**Data on NbVO4 (P-42_1m): density versus biaxial strain in the (110) plane**

Calculations with PBEsol in VASP 6.6.1 were used to determine at which biaxial strain in the (110) plane the density of NbVO4 (P-42_1m) comes to 5.380 g/cm³, within 0.010 g/cm³. Runs are available at -2.4, -1.6, -0.8 and 0 % and at no other settings, which means the setting in question can only be one of these.

The search begins at 0 %, where the result is 5.349 g/cm³. It is known that stretching a crystal usually lowers its density. With the current value too low, this pointed the search toward -0.8 %, and the run there gave 5.419 g/cm³. The settings -0.8 % and 0 % sit next to each other and their results enclose 5.380 g/cm³, but both fall outside the tolerance. Of the two, 0 % comes closest, at 5.349 g/cm³. A straight line drawn between the results meets the target at roughly -0.35 %.